# Choosing the biaxial strain in the (0001) plane that gives GaIn3O6 (R3) a wanted volume per atom

The question here is at which biaxial strain in the (0001) plane the volume per atom of GaIn3O6 (R3) reaches 12.620 Å³, within 0.020 Å³, and we answer it with MACE-MPA-0 calculations in MACE 0.3.16. We're limited here, because the only settings available for a run are -1, 0, +1 and +2 %.

Beginning at 0 %, the result is 12.337 Å³. The value so far is too low, and since stretching a crystal usually gives it more volume, the next setting to try is +1 %, which gives 12.474 Å³.

The linear estimate from the last two runs is about +2.1 %. We take +2 %, as close as we can get, which gives 12.614 Å³. At +2 % the result is 12.614 Å³, close enough to 12.620 Å³, and the search ends after three runs.